## Target mean nearest-neighbour distance among crystals of space group Amm2

The search covers 10 crystals of space group Amm2, with a target mean nearest-neighbour distance of 1.97 Å and a tolerance of 0.04 Å. The mean nearest-neighbour distance of one candidate at a time is calculated with PBE in Quantum ESPRESSO 7.5.

The table below gives the known mean atomic mass of each candidate.

| candidate | mean atomic mass (u) |
|---|---|
| Hf3CoRu2As3 | 113.5 |
| La2GaCd | 115.0 |
| ZrHf2GeO8 | 54.1 |
| In4Sb3As | 112.4 |
| TaNbTl6O8 | 101.8 |
| Ga4As3P | 66.8 |
| MgZn3O4 | 35.6 |
| VSi | 39.5 |
| CsPbCl3 | 89.3 |
| K4Ag2AsP | 59.8 |

In earlier results for crystals of space group Amm2, the mean nearest-neighbour distance is mostly larger when the mean atomic mass is higher. This relation is used to select the next candidate. For La2GaCd, the first candidate, the mean nearest-neighbour distance comes out as 3.11 Å. Too high. Moving to a lower mean atomic mass, the next candidate is MgZn3O4 (35.6 u), with a result of 1.97 Å. MgZn3O4 meets the target with 1.97 Å, after two runs.